Which of the crystals that contain mercury has the wanted formation energy

The task is to find, among 12 crystals that contain mercury, one whose formation energy is -1.6085 eV/atom, within 0.0800 eV/atom. I calculate candidates one by one with MACE-MPA-0 in MACE. From earlier calculations, the candidates have the following values of volume per atom.

| candidate | volume per atom (Å³) |
|---|---|
| HgSiBiN (P3m1) | 23.4 |
| Mn2CdHg (Heusler) | 17.9 |
| Ba2HgB2O6 (R-3m) | 14.7 |
| CdHg3Te2Se2 (Cmm2) | 33.9 |
| Mg2In2HgPb (Pm) | 25.4 |
| Cu4Hg2GeSnO8 (Amm2) | 13.8 |
| Ba2In2HgO6 (R-3m) | 20.1 |
| HgPb4Te5 (C2/m) | 34.2 |
| Hg3TeSeS (P3m1) | 31.8 |
| TiHgCO (P3m1) | 15.1 |
| Zn3HgSeS3 (P3m1) | 22.7 |
| AlGaHg2O4 (P-3m1) | 13.2 |

Among crystals that contain mercury, a larger volume per atom mostly goes with a higher formation energy, according to earlier results. That guides which candidate I try.

I start with Cu4Hg2GeSnO8, which gives -0.8427 eV/atom. Too high, so I move to a smaller volume per atom. AlGaHg2O4 has 13.2 Å³ and comes out at -1.6030 eV/atom. This lies within the tolerance, so the search ends with this crystal after two runs.